Search for the biaxial strain in the (001) plane that gives BAs (zinc blende) the wanted phonon-limited hole mobility at 300 K

Using Quantum ESPRESSO 7.5 with PBEsol, a series of runs for BAs (zinc blende) was made to locate the biaxial strain in the (001) plane that gives a phonon-limited hole mobility at 300 K of 8459.0 cm²/(V s) to within 400.0 cm²/(V s). For the mobility, the bands were fitted to HSE06 in VASP, and the electron–phonon couplings come from a GGA in Quantum ESPRESSO. Only the settings 0, +1, +2 and +3 % were accessible in the calculations.

Starting at 0 %, the calculation yields 2143.5 cm²/(V s). Here the opening run sat at a limit of the range and came out too low. The search therefore turns to the remaining side, where +2 % gives 8208.2 cm²/(V s). The result meets the target of 8459.0 cm²/(V s) within the tolerance, which ends the search.